**Finding the pressure that gives Zn4TeSe2S (Pmm2) a chosen lattice parameter a**

At which pressure does the lattice parameter a of Zn4TeSe2S (Pmm2) reach 3.9461 Å, within 0.0040 Å? Calculations with PBEsol in VASP answer this. The choice is limited to 0, 1, 2 and 4 GPa, since runs are possible only there.

Starting at 1 GPa, the value is 3.9983 Å. The value so far is too high. Since pressure usually shortens the lattice parameters, the next setting is 4 GPa, which gives 3.9464 Å. That is close enough to 3.9461 Å. The search needed two runs in all.